Out of 9 crystals that contain fluorine, which one has a volume per atom of 11.3 Å³ (within 0.2 Å³)? To find out, we calculated the volume per atom for the candidates one after the other, using PBEsol in the unnamed code.

To guide the search, the table shows the known mean atomic mass of each candidate.

| candidate | mean atomic mass (u) |
|---|---|
| Rb2AgPdF6 (Fm-3m) | 49.92 |
| MgF2 (Pbcn) | 20.77 |
| Ca4ClF7 (Pm) | 27.40 |
| NiF2 (rutile) | 32.23 |
| CoF2 (rutile) | 32.31 |
| Cr2GeO4F2 (Pnma) | 30.96 |
| BaAsF (Cmcm) | 77.08 |
| SrF2 (Pnma) | 41.87 |
| LiCu2F5 (Cmcm) | 28.63 |

To pick candidates, we used a trend from earlier results for crystals that contain fluorine. There, a higher mean atomic mass mostly comes with a larger volume per atom.

We started with Cr2GeO4F2, which gives 10.9 Å³. This is lower than we want, so we went to CoF2, whose mean atomic mass of 32.31 u is higher. We get 11.3 Å³. That is close enough, so this is the one.